MACE-MPA-0 calculations in MACE are used to identify, among 11 oxygen vacancies in crystals that contain oxygen, a crystal whose defect formation energy equals 2.9 eV within 0.1 eV. One candidate is calculated at a time.

Values of the maximum shift of a host atom from earlier calculations are given below for all candidates.

<table>
<tr><th>candidate</th><th>crystal structure</th><th>defect</th><th>max. shift of a host atom (Å)</th></tr>
<tr><td>Sr2TiSnO6</td><td>I4/m</td><td>O vacancy (4-fold site), cell of 29 atoms</td><td>0.48</td></tr>
<tr><td>CaCdBi4O12</td><td>Pm</td><td>O vacancy (site 2 of 8), cell of 35 atoms</td><td>0.36</td></tr>
<tr><td>MgZnGe2O6</td><td>R3</td><td>O vacancy (4-fold site), cell of 39 atoms</td><td>0.21</td></tr>
<tr><td>HfSiGeSnO8</td><td>I-4m2</td><td>O vacancy (3-fold site), cell of 23 atoms</td><td>0.43</td></tr>
<tr><td>Zn3In2O6</td><td>R3m</td><td>O vacancy (site 6 of 6), cell of 32 atoms</td><td>0.36</td></tr>
<tr><td>ZrHfO4</td><td>P-4m2</td><td>O vacancy (next to 2 Zr), +2.4% biaxial strain in the (001) plane, cell of 23 atoms</td><td>0.16</td></tr>
<tr><td>CaMgZnO3</td><td>P3m1</td><td>O vacancy (next to 3 Mg and 1 Zn), cell of 23 atoms</td><td>0.40</td></tr>
<tr><td>Al4SnO8</td><td>C2/m</td><td>O vacancy (next to 1 Al), cell of 25 atoms</td><td>0.34</td></tr>
<tr><td>InAuO2</td><td>R-3m</td><td>O vacancy, cell of 27 atoms</td><td>1.00</td></tr>
<tr><td>SiGeO4</td><td>Pc</td><td>O vacancy (site 1 of 4), cell of 23 atoms</td><td>0.72</td></tr>
<tr><td>MgZn4O5</td><td>R3m</td><td>O vacancy (site 3 of 5), cell of 29 atoms</td><td>0.32</td></tr>
</table>

Among oxygen vacancies in crystals that contain oxygen, a lower defect formation energy has mostly been found together with a larger maximum shift of a host atom in earlier work. The selection is guided accordingly.

The O vacancy in Sr2TiSnO6 is calculated first and gives 4.0 eV.

As the result is too high, the O vacancy in SiGeO4 is calculated next, its maximum shift of a host atom of 0.72 Å being larger. It yields 3.7 eV.

Since this result is too high, a crystal with a larger maximum shift of a host atom is selected next: the O vacancy in InAuO2, with 1.00 Å, which gives 2.9 eV.

The O vacancy in InAuO2 gives 2.9 eV and thus meets the target, so no further candidates are calculated after three runs.